At which biaxial strain in the (001) plane does the volume per atom of Co2Ni3Si10 (C2/m) attain 13.022 Å³, within a tolerance of 0.030 Å³? This question is addressed by PBE calculations in VASP 6.6.1. The available runs are restricted to settings of -2, -1, 0, +1 and +2 %.

At -1 %, the first result is 12.891 Å³. The current value is too low. As stretching a crystal usually gives it more volume, the appropriate next setting is +1 %, for which the calculation returned 13.180 Å³.

From a linear estimate through the last two points, the target is expected near -0.1 %. We therefore run at 0 %, the closest available setting, and obtain 13.036 Å³. The result agrees with the target of 13.022 Å³ within the tolerance, which concludes the search.